This section describes a search for the strain along [0001] under uniaxial stress at which the calculated volume per atom of Li2TaVO6 (R3) equals 10.325 Å³ within 0.010 Å³. All runs used optB88-vdW as implemented in SIESTA 5.4.2. Runs are available at 0, +1, +2 and +3 % and at no other settings.

A calculation at 0 % gives a value of 10.194 Å³.

The current value is too low. As stretching a crystal usually gives it more volume, the appropriate next setting is +1 %, and this yields 10.248 Å³.

From the last two runs, a linear estimate puts the target at approximately +2.4 %. At +2 %, the closest available setting, the value is 10.301 Å³.

As the value moved towards the target without reaching it, we went on to +3 %, where the result is 10.356 Å³.

Between the neighbouring settings +2 % and +3 % the result passes through the target of 10.325 Å³, but neither setting itself comes within the tolerance. The best available result is therefore that for +2 %, 10.301 Å³. On a linear interpolation, the target corresponds to about +2.4 %.